This search seeks the share of Te replaced by S for which the lattice parameter b of In2TeC (R3m) equals 3.8794 Å within 0.0100 Å. All runs are PBE calculations in VASP. Only the settings 0, 33.3, 66.7 and 100 % are available for calculation.

Starting at 33.3 %, the result is 3.9496 Å. The result is above the target. A second run at 66.7 % is needed to find the direction. It gives 3.8993 Å. The last step moved toward the target without reaching it. Going further, the run at 100 % gives 3.8487 Å. The search stops at the neighbouring settings 66.7 % and 100 %. The target of 3.8794 Å lies between the two results. Neither of them is within the tolerance. We report 66.7 % as the closest, with 3.8993 Å. A straight-line estimate between the two gives about 80 %.